# Finding the right strain along [0001] under uniaxial stress for a target volume per atom in AuPdSn2 (P-3m1)

At which strain along [0001] under uniaxial stress does the volume per atom of AuPdSn2 (P-3m1) come to 21.932 Å³, within 0.010 Å³? I tried to answer this with PBE calculations in VASP. Only the following settings could be computed: -1.5, -0.75, 0, +0.75 and +1.5 %.

At 0 %, the result is 22.039 Å³.
So far the value was too high. It is well established that stretching a crystal usually gives it more volume, so the next setting to try was −0.75 %, and it gave 21.985 Å³.
By a straight line through the last two points, the target should lie around −1.49 %. At −1.5 %, the nearest setting, the result is 21.935 Å³.
Since this is within the tolerance, there was no need for another run.

The following table collects each of the runs mentioned so far, from first to last.

| strain (%) | volume per atom (Å³) |
|---|---|
| 0 | 22.039 |
| −0.75 | 21.985 |
| −1.5 | 21.935 |